# Searching crystals of space group P4/mmm for a given mean nearest-neighbour distance

Using PET-MAD-S 1.6 calculations in UPET, one crystal at a time, we look among 17 crystals of space group P4/mmm for a mean nearest-neighbour distance of 2.88 Å, within 0.03 Å. The mean atomic mass is already known for every candidate and is listed in the table below.

| candidate | mean atomic mass (u) |
|---|---|
| InAuPd2 | 131.16 |
| CdPt | 153.75 |
| Sn2SN | 70.87 |
| CuAgCl2 | 60.58 |
| ZnSnTeSe | 97.67 |
| SrPbF4 | 61.80 |
| RbHf2GaO6 | 60.82 |
| LiAs | 40.93 |
| TaVCN | 64.48 |
| GaSb | 95.74 |
| MoTeS6 | 51.99 |
| RuW | 142.45 |
| TiTaNbAl5 | 57.08 |
| TiNbSi2 | 49.24 |
| Ti3Cu2W | 75.76 |
| LuScP2 | 70.47 |
| Sr2AsH | 62.79 |

Earlier results give a useful hint here. For crystals of space group P4/mmm, a higher mean atomic mass mostly goes together with a larger mean nearest-neighbour distance, so we can use the mean atomic mass of each candidate to guide the choice. For SrPbF4, our first candidate, the result is 2.53 Å. This is too low, so we turn to a crystal with a higher mean atomic mass: ZnSnTeSe, whose mean atomic mass is 97.67 u. It gives 2.89 Å. The result meets the condition, so this is the crystal sought, found after two runs.